# Matching a density of states near the Fermi level within crystals of space group P4mm that contain platinum

The goal is to find, among 12 crystals of space group P4mm that contain platinum, one with a density of states near the Fermi level of 0.834 states/eV per atom ± 0.040 states/eV per atom. Each candidate is calculated with PBE in FLEUR MaX-R8.1. The crystal structures were relaxed beforehand with PBEsol. The candidates and their known mean atomic masses are listed here.

```
candidate	mean atomic mass (u)
MnFeNiPt	91.14
Al3NiPtRh	72.94
FeCo3Ni3Pt	75.48
Co2Ni2Pt3Ru	115.20
Fe3Ni3Pt2	91.72
Co2Ni2PdPt3	115.86
Ni3Pt2Ru3	108.68
Fe2Ni3Pt3	109.13
Fe2Co3Pt3	109.22
CoPtRhRu	114.50
Al3CuPtIr	88.63
CoNiPtRu	103.44
```

For crystals of space group P4mm that contain platinum, earlier results link a higher mean atomic mass to a higher density of states near the Fermi level in most cases. This trend guides which candidate is tried next.

For Ni3Pt2Ru3, the first candidate, the calculated density of states near the Fermi level is 1.284 states/eV per atom. The result is above the target. We move to a lower mean atomic mass and try Al3CuPtIr (88.63 u), which gives 0.317 states/eV per atom. A straight line through the last two results puts the target at a mean atomic mass of about 99.35 u. Of the remaining candidates, CoNiPtRu comes nearest (103.44 u) and gives 1.425 states/eV per atom. The last two results, on a straight line, reach the target at a mean atomic mass of about 95.54 u. We take Fe3Ni3Pt2 (91.72 u), the nearest remaining, and get 0.849 states/eV per atom. This is the crystal the search was looking for.